Which of 14 crystals that contain lead has an elastic constant C12 of 23.22 GPa, within 4.00 GPa? We calculate the elastic constant C12 one candidate at a time with PBE in the unnamed plane-wave code.

Earlier calculations give the formation energy of each candidate:

| candidate | structure | formation energy (eV/atom) |
|---|---|---|
| CdSnPb4Te6 | P-3m1 | -0.367 |
| Al2SnPbO6 | P4/mmm | -1.807 |
| YScPb | I4/mmm | -0.489 |
| Mg2PbP2 | P-4m2 | -0.267 |
| Zn2PbSe2S | P-3m1 | -0.429 |
| Ge3Pb | P-4m2 | 0.175 |
| TiSnPb2O6 | P4mm | -1.830 |
| HfTiPb2O6 | P4/mmm | -2.360 |
| Si2SnPb5 | P3m1 | 0.324 |
| NiPb3P4 | I-42m | 0.082 |
| CaHf2PbO6 | P4/mmm | -2.822 |
| Hg2PbSe2S | P-3m1 | -0.183 |
| Y2InPb5 | I4/mmm | -0.319 |
| GaPb2SbO6 | P4/mmm | -1.299 |

Earlier results for crystals that contain lead show that a higher formation energy mostly goes with a lower elastic constant C12, which guides the choice of candidates.

For CdSnPb4Te6, the first candidate, the elastic constant C12 comes out as 29.94 GPa.

Too high: the next candidate needs a higher formation energy. Hg2PbSe2S, at -0.183 eV/atom, yields 45.51 GPa.

The rule of thumb fails for Hg2PbSe2S, whose result moved away from the target. The formation energy alone does not decide the outcome. Since the value lies above the target, we choose Ge3Pb, a crystal with a higher formation energy (0.175 eV/atom). It returns 21.14 GPa.

With the target of 23.22 GPa met, this crystal is the one sought, found after three runs.